The task is to find, among 12 crystals that contain antimony, a crystal whose Debye temperature is 276 K within 6 K. I run GFN1-xTB in tblite 0.8.0 for one candidate after another.

Before starting, I list the mean nearest-neighbour distance of the candidates, which earlier calculations have already provided.

```
candidate,structure,mean nearest-neighbour distance (Å)
Ga4SbAs3,Pmm2,2.52
Ga4SbAs2P,Pm,2.49
Al2Ga5InSb2P6,Fmm2,2.45
AlGa3SbAs3,Amm2,2.50
B4SbP3,Amm2,2.00
AlGa6Sb2As5,Cm,2.50
Al6SbAs4P,Cm,2.40
Al5SbP4,I-4,2.39
Ga6In2SbAsP6,P1,2.44
Al3GaSbAs3,R3m,2.44
Ga3InSbN3,Pmm2,2.13
Ga4SbAs3,P6_3mc,2.52
```

To pick candidates, I rely on what earlier results show for crystals that contain antimony: those with a larger mean nearest-neighbour distance mostly have a lower Debye temperature.

My first calculation is for AlGa3SbAs3, which gives 261 K. This is too low, so I take a crystal with a smaller mean nearest-neighbour distance next: Ga4SbAs2P, whose mean nearest-neighbour distance is 2.49 Å. It gives 276 K. This is the crystal I was after, which ends the search.